# Finding the thickness of a film with (11-20) faces that gives Li5NCl2 (R-3m) a chosen ionisation energy

I want to find the thickness of a film with (11-20) faces at which Li5NCl2 (R-3m) has an ionisation energy of 3.705 eV, within 0.002 eV. For this I use PBEsol in CP2K. The crystal structures had been relaxed beforehand with a different method, r2SCAN. My calculations are limited to the following settings: 3.6, 5.4, 7.2 and 9 Å.

At 3.6 Å I obtain 3.294 eV. My first run used a setting at one end of the range, and the value came out too low. That leaves settings on one side only, so I try 7.2 Å next, which gives 3.704 eV. That meets the target 3.705 eV within the tolerance, and I stop.